At which pressure does the volume per atom of InAlSb2 (P-4m2) come to 31.121 Å³, within 0.200 Å³? The question is addressed by calculations with r2SCAN, carried out in VASP 6.6.1. Because the runs were restricted to 0, 2, 4 and 8 GPa, intermediate settings are not considered here.

The search begins at 0 GPa, where the result is 32.219 Å³. Given that pressure lowers the volume per atom, and that the present value is too high, the setting 2 GPa follows. Its result is 31.049 Å³. The result is close enough to the target value of 31.121 Å³, so the search ends after two runs. By interpolation between the runs, the value of exactly 31.121 Å³ corresponds to about 1.88 GPa.